Take CdSe (zinc blende). We change its pressure until the lattice parameter a is 6.009 Å, within 0.009 Å. The calculations are PBE+D3, done in CP2K. The catch is that runs exist for 0, 1.5, 3 and 4.5 GPa and for nothing in between.

At 0 GPa, the first run gives 6.133 Å. Right now we are too high. From physics, pressure usually shortens the lattice parameters. So the next run should use 1.5 GPa. That run gives 6.077 Å.

Use the last two points for a linear estimate. That gives about 3.3 GPa. The available setting nearest to it is 3 GPa, with 6.027 Å. Still short of the target, though moving the right way. At 4.5 GPa we get 5.983 Å. Look at 3 GPa and 4.5 GPa, which sit next to each other. The target 6.009 Å falls between their results. But neither one is close enough. Of the two, 3 GPa comes closest, at 6.027 Å. Drawing a line between them, we would hit the target near 3.6 GPa.